Aim of this experiment: find, among 11 crystals that contain tantalum, one with a formation energy of -0.66 eV/atom (tolerance 0.02 eV/atom). Method: PET-OMat-S in UPET, one candidate after the other. We begin from values obtained in earlier calculations. The mean nearest-neighbour distance of each candidate is shown below.

| candidate | structure | mean nearest-neighbour distance (Å) |
|---|---|---|
| Ta2Ge2SnC | I-4m2 | 2.36 |
| Ta3Ga2Mo3C4 | P3m1 | 2.26 |
| Ta4V6SiPb | P-3m1 | 2.62 |
| Zr3TaC4 | Pm-3m | 2.32 |
| Ti3Ta3Al2 | R32 | 2.65 |
| TiTa2VC4 | P2/m | 2.17 |
| TiTaVC2 | R3m | 2.12 |
| TaIrSn | half-Heusler | 2.70 |
| TaNbCo9W | R3m | 2.49 |
| TaB2 | R-3m | 1.96 |
| Ta3Ni4 | R-3 | 2.48 |

To guide the choice, we rely on a trend seen in earlier results for crystals that contain tantalum: where the mean nearest-neighbour distance is larger, the formation energy is mostly higher as well.

For Ta4V6SiPb, the first candidate, the formation energy is -0.08 eV/atom. The value exceeds the target. A candidate with a smaller mean nearest-neighbour distance is TiTa2VC4 (2.17 Å), and its result is -0.67 eV/atom. Hence this crystal is the one we set out to find, and the search ends.